Which of 16 crystals that contain lithium has an effective hole mass of 1.32 mₑ, within 0.10 mₑ? To find out, the effective hole mass is calculated with r2SCAN in VASP 6.6.1 for one candidate at a time.

The following table gives the band gap for each candidate. All values come from earlier calculations.

```
candidate      structure  band gap (eV)
Li8SnPbO8           Amm2          2.353
LiSiBS4              I-4          3.461
Li2SiN2           I4/mmm          1.156
LiSbS2              P3m1          0.724
Li4Mg2Sn2SeS7         P1          2.926
Li5SbO5             C2/m          3.907
Li2MgC2O6            R-3          5.197
NaLi2LaBi2         P-3m1          0.522
LiTeH             Pmc2_1          2.514
LiInSe2           I4/mcm          1.803
LiGa2CuSe4           I-4          1.364
LiAlSe2              R3m          1.340
Li6VBr8            Fm-3m          2.393
Li2MgSnSe4            Pc          2.384
LiInTe2            I-42d          1.919
Li4CdP2             R-3m          0.881
```

To guide the choice, we rely on earlier results for crystals that contain lithium: in these, a larger band gap is mostly found together with a larger effective hole mass.

Starting with Li4CdP2, we obtain an effective hole mass of 0.65 mₑ. To raise the value, the next candidate is LiGa2CuSe4, with a larger band gap, namely 1.364 eV. Its result is 0.47 mₑ. Here the rule of thumb fails, since LiGa2CuSe4 lies further from the target than before. Other factors besides the band gap play a part, and the search continues. We are below the target, so a crystal with a larger band gap comes next. For LiInSe2, with 1.803 eV, the value is 0.61 mₑ. From a straight line through the two latest results, the target should be near a band gap of 4.029 eV. The nearest candidate left is Li5SbO5, at 3.907 eV, with a result of 1.37 mₑ. This value lies within the tolerance of the target, so this crystal is the one we were looking for.